## SnPbO2 (R3m): setting the density by biaxial strain in the (0001) plane

For SnPbO2 (R3m), the biaxial strain in the (0001) plane is varied until the density reaches 7.64 g/cm³, within 0.02 g/cm³. Each value comes from PBE in GPAW 26.7.0. Runs are only possible at the settings -3, -1.5, 0, +1.5 and +3 %.

The first run, at 0 %, gives 7.82 g/cm³. So far the result is too high. It is known that stretching a crystal usually lowers its density, so +3 % is the next setting to try. It gives 7.64 g/cm³. This is within the tolerance, so the search ends.